Which of 12 crystals that contain antimony has a band gap of 0.54 eV, to within 0.10 eV? The band gap is calculated for one candidate at a time, with G0W0@PBE in VASP. Structural relaxation was done beforehand, with PBE.

For every candidate, the mean atomic mass is already known and is given in the following table.

```
candidate	structure	mean atomic mass (u)
VRuSb	half-Heusler	91.26
Al3Sb2As	P3m1	66.56
Al5GaSb2As3P	Pm	58.66
GaAlSb2	P3m1	85.06
Zr2Co2SbP	R3m	75.51
LiSbO2	R-3m	40.17
Mg3Sb2	Pn-3m	63.29
AlGaSbAs	Pmm2	73.35
KNaNbSbO6	F-43m	37.27
AlGa2Sb3	I-4m2	88.62
Al2Ga4SbAs2P3	Cm	58.12
LaScSb2O6	R3m	52.34
```

For crystals that contain antimony, previous calculations suggest that as the mean atomic mass rises, the band gap tends to fall. We choose the next candidate on that basis. Our first candidate, LiSbO2, gives 1.09 eV. Since the value is too high, we try LaScSb2O6, whose mean atomic mass is higher at 52.34 u. The result is 4.71 eV. Contrary to the rule of thumb, LaScSb2O6 takes us further from the target. Clearly the mean atomic mass does not decide everything, but we carry on. To bring the value down, we pick a crystal with a higher mean atomic mass: VRuSb, at 91.26 u. This gives 0.57 eV. As this falls within the tolerance, the search ends with this crystal, after three runs in total.